The question addressed here was at which share of Ta replaced by Nb the mean nearest-neighbour distance of Ta2O5 (Pbam) would equal 1.847 Å to within 0.001 Å. It was answered with r2SCAN calculations in the unnamed plane-wave code. The grid of settings comprised 0, 25, 50, 75 and 100 % only.

The first run, at 0 %, gave 1.857 Å. Since the result from the extreme setting used first was too high, all remaining candidates lay on one side of it. The run with 50 % followed and yielded 1.852 Å. Proceeding further in the same direction, to 75 %, gave 1.849 Å. A straight line through the last two runs reached the target at about 92 %. The nearest available setting was 100 %, which gave 1.847 Å. The value was within the tolerance, and the search was complete after four runs.